# A crystal with a set elastic constant C11 among crystals that contain palladium

Among 16 crystals that contain palladium, one with an elastic constant C11 of 105.60 GPa, within 9.00 GPa, is sought. Each candidate gets a separate MACE-MPA-0 calculation in MACE. From earlier calculations, the candidates have the following formation energies:

<table>
<tr><th>candidate</th><th>formation energy (eV/atom)</th></tr>
<tr><td>ThPd3 (P6_3/mmc)</td><td>−0.9488</td></tr>
<tr><td>YZnAlPd (F-43m)</td><td>−0.6149</td></tr>
<tr><td>PdSnSe (P2_13)</td><td>−0.4845</td></tr>
<tr><td>Ag5Pd4Sn3 (P3m1)</td><td>−0.2250</td></tr>
<tr><td>Ni2Pd (I4/mmm)</td><td>0.0263</td></tr>
<tr><td>TiPd (CsCl type)</td><td>−0.4647</td></tr>
<tr><td>Ni2PdPt (P4mm)</td><td>−0.0223</td></tr>
<tr><td>Fe3Co2Pd (P-3m1)</td><td>0.0255</td></tr>
<tr><td>Sc2Al3Pd3 (P-4m2)</td><td>−0.7162</td></tr>
<tr><td>Mn6PdIr (P-6m2)</td><td>−0.0755</td></tr>
<tr><td>Fe5Co2Pd3 (P4/mmm)</td><td>−0.0145</td></tr>
<tr><td>AgAuPd2Sn2 (P3m1)</td><td>−0.2523</td></tr>
<tr><td>Co11Pd3 (P3m1)</td><td>0.0713</td></tr>
<tr><td>Co3Pd3PtW (P-4m2)</td><td>0.0116</td></tr>
<tr><td>FePd6Pt (P4/mmm)</td><td>−0.0754</td></tr>
<tr><td>Co3Pd2 (R-3m)</td><td>0.0944</td></tr>
</table>

In earlier results for crystals that contain palladium, those with a higher formation energy mostly have a higher elastic constant C11. The choice of candidate follows this trend.

For FePd6Pt, the first candidate, the elastic constant C11 comes out as 224.67 GPa. The value exceeds the target, which points to a lower formation energy. PdSnSe, with −0.4845 eV/atom, gives 105.73 GPa. This crystal is the one sought, and the search ends.